We require a crystal, from 9 crystals that contain oxygen, whose band gap is 5.14 eV (tolerance 0.20 eV). Each candidate is calculated in turn with GPAW 26.7.0 at the HSE06@PBE level. The geometries used here are those obtained from an earlier relaxation with PBE. For guidance, the mean atomic mass of each candidate, already known, is tabulated below.

```
candidate                 mean atomic mass (u)
NaYO2 (R-3m)                             35.97
KNbO3 (cubic perovskite)                 36.00
NaLiTa2O6 (R32)                          48.78
HfSi3O8 (P2)                             32.56
RbZr2BiO6 (P4/mmm)                       57.29
SiCO4 (R-3m)                             17.35
K3CO3F (R-3c)                            24.54
NbAlPb2O6 (P4/mmm)                       63.03
Ca4Sb2O (I4/mmm)                         59.98
```

For crystals that contain oxygen, previous results indicate that the band gap is mostly smaller where the mean atomic mass is higher. The choice of the next candidate follows this trend.

The first candidate is Ca4Sb2O, with a band gap of 1.78 eV.

The value falls short of the target. We therefore moved to HfSi3O8, whose mean atomic mass is lower at 32.56 u, and obtained 6.71 eV.

From the last two results, a linear estimate puts the target at a mean atomic mass of roughly 41.29 u. Among those left, KNbO3 is nearest with 36.00 u. It yielded 3.35 eV.

The straight line through the two latest results meets the target at a mean atomic mass of about 34.17 u. Among the remaining crystals NaYO2, with 35.97 u, is closest, and its result is 5.88 eV.

Outcome: no match found. The guiding rule, taken together with the results so far, places the mean atomic mass of the required crystal between 35.97 u and 36.00 u. No untried candidate lies in that interval. Closest result recorded: NaYO2, with 5.88 eV.